Screening crystals of space group P4mm by their volume per atom

We have 13 crystals of space group P4mm. We want one with a volume per atom of 13.292 Å³, give or take 0.300 Å³. Each candidate is calculated separately with PBEsol in ABINIT.

The table below lists the mean atomic mass of every candidate. These values are already known.

```
candidate  mean atomic mass (u)
Sr2TiPbO6                  52.6
ScAl2GaN4                  28.1
RbNbO3                     45.3
Ba2IClF2                   79.2
TiPbTeO2                   82.9
SnPbO3                     74.8
SrTiO3                     36.7
CaTiO3                     27.2
MgTiO3                     24.0
NaNbO3                     32.8
TiPbSO2                    63.8
HfPbO3                     86.7
BaTiO3                     46.6
```

Earlier work on crystals of space group P4mm gives us a hint. If the mean atomic mass is higher, the volume per atom is mostly larger as well. We follow this hint when choosing.

1. The search starts at TiPbTeO2. There the volume per atom is 19.115 Å³.
2. The target is lower than this. We move to a crystal with a lower mean atomic mass. That is Sr2TiPbO6, at 52.6 u. The result is 14.120 Å³.
3. By a straight line through the last two points, the target lies near 47.6 u in mean atomic mass. BaTiO3 (46.6 u) is nearest and gives 12.697 Å³.

After three runs, the search has not found the crystal it was looking for. The search rule and the results so far both point to a mean atomic mass between 46.6 u and 52.6 u. We checked the remaining candidates against this range. None of them falls inside it. For comparison, the closest result was 12.697 Å³, for BaTiO3.